The goal is to find the share of Sb replaced by P that brings the band gap of In2SbAs (P3m1) to 0.796 eV, with a tolerance of 0.050 eV. Each run is a PBEsol0 calculation in VASP 6.6.1. The structures used here come from an earlier relaxation with PBEsol. The settings you can choose from are 0, 33.3, 66.7 and 100 %, and nothing in between can be run.

The calculation at 100 % comes out at 1.542 eV.

Our first run sat at the end of the range of settings, and its value came out too high. Only settings on one side remain, so we try 66.7 % next, which gives 1.373 eV.

That moved toward the target, but not far enough. The next run is further on, at 0 %, and gives 0.688 eV.

We know the target lies between the results at 0 % and 66.7 %. So we calculate at 33.3 %, between these two, and obtain 0.931 eV.

So 0 % and 33.3 % bracket the target of 0.796 eV, yet neither result is close enough. The nearer one is 0 %, giving 0.688 eV. If we draw a straight line between the two results, it reaches the target at roughly 15 %.